Calculations with PBE+U in VASP 6.6.1 are run on one candidate at a time to find which of 11 crystals that contain sulfur has a net spin moment per atom of 1.6 μB, within 0.1 μB. The following table lists the candidates together with their volume per atom, which earlier calculations had already provided.

| candidate | volume per atom (Å³) |
|---|---|
| K2FeS2O6 (C2/m) | 14.6 |
| NiSO3F (P2_1/c) | 12.9 |
| V2S3O10 (C2/c) | 12.6 |
| Eu2In2S3O2 (C2/m) | 21.3 |
| Mn2FeSO7 (Cm) | 12.7 |
| Co2SO6 (P4_2/mnm) | 9.1 |
| Gd4CdCoS8 (F-43m) | 25.3 |
| GdTlAg2S3 (Pnma) | 23.6 |
| VSO5 (Pnma) | 12.4 |
| Eu2GeS4 (P2_1) | 25.7 |
| Gd3AlCdS7 (P6_3) | 22.0 |

Since earlier results for crystals that contain sulfur show that those with a larger volume per atom mostly also have a larger net spin moment per atom, the volume per atom served as a guide in choosing the next candidate.

A first calculation, for Gd3AlCdS7, returns 1.8 μB. Being above the target, this calls for a smaller volume per atom. The next candidate is therefore Eu2In2S3O2, whose volume per atom of 21.3 Å³ leads to 1.6 μB. This crystal is therefore the one the search was looking for, found after two runs.